The aim was to find the biaxial strain in the (0001) plane that brings the in-plane stress of GaGe2SbTe5 (P3m1) to −1.718 GPa, within 0.200 GPa. The calculations used vdW-DF-C09 in SIESTA. The calculations are limited to -2, -1, +1 and +2 %.

At +1 %, the first calculation gave 0.681 GPa. So far the result is too high. It is known that more stretching needs more tensile stress. The search therefore moves to −1 %. There the value is −0.655 GPa. From the last two runs, a linear estimate puts the target at about −2.6 %. The run at the nearest setting, −2 %, yielded −1.581 GPa. The target of −1.718 GPa was met at −2 %, with −1.581 GPa, after three runs.